# Finding the strain along [0001] under uniaxial stress that gives AlB5N6 (R3) a wanted minimum direct gap

For AlB5N6 (R3), we look for the strain along [0001] under uniaxial stress that brings the minimum direct gap to 5.270 eV, within 0.008 eV. Each setting is calculated with GFN1-xTB, using tblite 0.8.0. Possible runs are restricted to the settings -1, 0, +1 and +2 %.

At +2 % the result is 5.104 eV. First run: extreme setting, value too low. Only the settings on one side remain, so 0 % comes next. Result: 5.247 eV. The direction was right but the step too small. A run at -1 % gives 5.289 eV. Since -1 % and 0 % are adjacent settings and the target 5.270 eV lies between their results, the search cannot go further. Neither result is within the tolerance. The closer is -1 %, giving 5.289 eV. A linear estimate between the two places the target at roughly -0.5 %.